Finding the biaxial strain in the (0001) plane at which NiPtTe2 (R3m) reaches a given volume per atom

Consider NiPtTe2 (R3m). Calculations with LDA in SIESTA are used to find the biaxial strain in the (0001) plane at which its volume per atom equals 20.93 Å³, to within 0.02 Å³. Only the settings 0, +0.75, +1.5 and +2.25 % are open to calculation, so the search proceeds over this list alone.

A first calculation at 0 % yields 20.63 Å³. So far the value is too low. Since stretching a crystal usually gives it more volume, the next setting should lie on the side that corrects this, and we therefore try +1.5 %, which gives 20.83 Å³. The straight line through the two latest runs meets the target at about +2.25 %. Taking the nearest available setting, +2.25 %, we find 20.94 Å³. That settles it: +2.25 % gives 20.94 Å³, which meets the target of 20.93 Å³ after three runs.